For ThN (rock salt), we look for the share of Th replaced by Y at which the maximum zone-centre vibration frequency comes to 435.44 cm⁻¹ within 7.00 cm⁻¹. All runs use PET-MAD-S 1.6 and are done in UPET. Runs can be done at 0, 25, 50, 75 and 100 %, but not at any setting in between or beyond.

At 25 %, the first result is 307.91 cm⁻¹. The value is below the target, but one run alone cannot tell us which way to move. A second run at 0 % gives 299.69 cm⁻¹.

This took us further from the target, so we switch sides and run at 50 %. The result is 318.95 cm⁻¹. The change helped, just not enough, so we push on to 100 %. The result there is 434.66 cm⁻¹. This lies within the tolerance, and we stop here after four runs.